**NiPtSiGe (Pm): finding the right biaxial strain in the (001) plane for a target in-plane stress**

Looking for the biaxial strain in the (001) plane that puts the in-plane stress of NiPtSiGe (Pm) at -6.215 GPa to within 0.500 GPa, using PBE calculations in GPAW 26.7.0. The available settings are limited to -2.4, -1.2, +1.2 and +2.4 %, and the answer must be sought among these.

The first run, at +2.4 %, gives 4.810 GPa. With the value too high and knowing that more stretching needs more tensile stress, we step over to +1.2 %. That run gives 2.576 GPa. Going by a linear estimate, about -3.5 %. The nearest setting is -2.4 %, giving -5.968 GPa. That matches -6.215 GPa within the tolerance. Search finished.

Below is the full list of runs described above, kept in run order.

```
strain (%)  in-plane stress (GPa)
2.4                         4.810
1.2                         2.576
-2.4                       -5.968
```